I am searching 15 crystals that contain phosphorus for a mean nearest-neighbour distance of 2.365 Å, within 0.020 Å, calculating one candidate at a time with PET-MAD-S 1.6+D3(BJ) in UPET 0.3.1. Candidates with their mean atomic mass, known in advance:

\begin{tabular}{lrr}
\hline
candidate & structure & mean atomic mass (u) \\
\hline
Al4Sb3P & P-43m & 63 \\
Al2In4AsPN4 & Cm & 56 \\
AlBP2 & R3m & 25 \\
Ga3In2P5 & C2 & 59 \\
In3CuP2Te2 & P-4m2 & 91 \\
TaNbP2 & Imm2 & 84 \\
Al2AsP & P3m1 & 40 \\
Al3As2P & Cm & 44 \\
AlGa4Sb3AsP & Cm & 78 \\
In2AsP & P-4m2 & 84 \\
GaAlP2 & P3m1 & 40 \\
Na3PS4 & I-42m & 29 \\
AlGaIn2P4 & P3m1 & 56 \\
AlGaIn2P4 & R3m & 56 \\
Ga3As2P & Pmn2\_1 & 65 \\
\hline
\end{tabular}

Among crystals that contain phosphorus, a higher mean atomic mass has mostly gone with a larger mean nearest-neighbour distance in earlier results, so I let that guide the choice.

First run: Na3PS4, with a mean nearest-neighbour distance of 2.307 Å. Below target. Next candidate: GaAlP2, mean atomic mass 40 u, which is higher. It gives 2.354 Å. This is within tolerance, so the search ends here after two runs.